The task is to find, among 10 crystals of space group P2_13, a crystal whose density is 8.69 g/cm³ to within 0.40 g/cm³. The density is computed with PBE in VASP, one crystal after another. Below is the mean atomic mass of each candidate, known before the search starts.

```json
[
  {"candidate": "PtGe", "mean atomic mass (u)": 133.9},
  {"candidate": "Na3AsSe3", "mean atomic mass (u)": 54.4},
  {"candidate": "NiSi", "mean atomic mass (u)": 43.4},
  {"candidate": "Al2AsP", "mean atomic mass (u)": 40.0},
  {"candidate": "RuTeSe", "mean atomic mass (u)": 102.5},
  {"candidate": "AlNi", "mean atomic mass (u)": 42.8},
  {"candidate": "MnGe", "mean atomic mass (u)": 63.8},
  {"candidate": "CrSi", "mean atomic mass (u)": 40.0},
  {"candidate": "AlPd", "mean atomic mass (u)": 66.7},
  {"candidate": "AlPt", "mean atomic mass (u)": 111.0}
]
```

In earlier work on crystals of space group P2_13, crystals with a higher mean atomic mass mostly had a higher density. We rely on this trend, within crystals of space group P2_13, to pick the next candidate.

1. Starting with NiSi, we find a density of 6.25 g/cm³.
2. The result is below target, so AlPd, with a higher mean atomic mass of 66.7 u, is next. It gives 7.51 g/cm³.
3. As the value falls short of the target, the next candidate is chosen with a higher mean atomic mass. This is RuTeSe (102.5 u), which yields 8.43 g/cm³.

We have found the crystal we were looking for, after three runs.